Target: a band gap of 0.34 eV for Si (Cmcm), tolerance 0.01 eV. Variable: strain along [010] under uniaxial stress. Calculations: vdW-DF-C09 in SIESTA. The crystal structures were relaxed beforehand with a different method, PBE. Calculations can be carried out for -3.6, -2.4, -1.2 and 0 % only, and at no other setting.

Run 1 at 0 %: 0.48 eV. The extreme setting used first gave a value above the target, so the search continues on one side only, with -2.4 %. The result is 0.34 eV. The target of 0.34 eV is met within tolerance, and the search stops here.